**Finding the biaxial strain in the (0001) plane at which NbMoN2 (P-6m2) has the in-plane stress we want**

Which biaxial strain in the (0001) plane brings the in-plane stress of NbMoN2 (P-6m2) to -6.885 GPa? We accept anything within 1.000 GPa. To find out, we run PW91 in SIESTA 5.4.2. There are runs at -2, -1, +1 and +2 %. Those are the only settings we can use.

Start with +1 %. The value comes out at 6.474 GPa. Right now we are too high. From physics, more stretching needs more tensile stress. So the next run should use -2 %. That run gives -13.664 GPa. A linear estimate from the last two points puts the target near -1.0 %. We run at -1 %, the closest available setting. That gives -6.534 GPa. This meets the target -6.885 GPa within the tolerance. No more runs are needed.